Our question is at what biaxial strain in the (0001) plane the strain normal to the plane of MoN (P6_3/mmc) reaches -0.82 %, allowing a tolerance of 0.09 %. To answer it, we run calculations with PBE in Quantum ESPRESSO. Only -1.6, -0.8, +0.8 and +1.6 % are available as settings for the runs, and any answer must be chosen from among them.

We begin with a first run at -1.6 %, which gives 0.90 %. Because the current value is too high, we need to push it the other way. Here a basic physical fact helps: a crystal that is stretched in a plane usually gets thinner across it. Following it, we choose +0.8 % and obtain -0.43 %. Using a straight line through the last two points, we estimate that the target lies at about +1.50 %. The run at +1.6 %, the nearest available setting, yields -0.86 %. The result lies within the tolerance, which means the search is finished. Reaching -0.82 % took three runs.